The maximum atomic spin moment of Fe3SiSn (R3m) is to reach 1.99 μB, within 0.01 μB, by choice of the biaxial strain in the (0001) plane. Runs use PBE in GPAW. Calculations can be run at -1, 0, +1 and +2 % only.

At 0 % the result is 1.95 μB. Too low, with no direction known from one run. A second run at -1 % yields 1.89 μB. The last two runs, joined by a straight line, put the target at about +0.7 %. The run at +1 %, nearest available, gives 1.99 μB. This is within the tolerance. The search is complete after three runs.

The following table collects the runs in the sequence in which they were performed.

\begin{tabular}{lr}
\hline
strain (\%) & max. spin moment of an atom (μB) \\
\hline
0 & 1.95 \\
-1 & 1.89 \\
1 & 1.99 \\
\hline
\end{tabular}